### Finding the pressure that gives ZnNiPCl (I-4m2) a desired volume per atom

The question addressed here is at which pressure the volume per atom of ZnNiPCl (I-4m2) reaches 15.7 Å³, within 0.1 Å³, and it is answered by PET-OMAD-S calculations in UPET 0.3.1. Calculations are available only at 0, 1.5, 3 and 6 GPa, so the answer can be given only in terms of these settings.

The first setting tried is 0 GPa, which gives 16.1 Å³. It is established that pressure lowers the volume per atom. As the value found up to this point is too high, the search continued at 1.5 GPa, where the calculation gave 15.9 Å³.

From a straight line through the last two results, the target should be reached at about 3.0 GPa, and the run at the nearest available setting, 3 GPa, yields 15.7 Å³. This falls within the tolerance around the target of 15.7 Å³, so the search closes after three runs.